Which shear strain between [100] and [010] gives In2TeS (Fmmm) a mean nearest-neighbour distance of 2.7746 Å, within 0.0006 Å, is the question here, and calculations with LDA in Quantum ESPRESSO 7.5 settle it. Runs are available at 0, +1.2, +2.4 and +3.6 % and at no other settings.

The search starts at 0 %, where the result is 2.7787 Å.

With the first run at the edge of the range and its value too high, every remaining candidate lies on one side. The search turns to +1.2 % and obtains 2.7748 Å. This meets the target of 2.7746 Å within the tolerance, so no further runs are needed.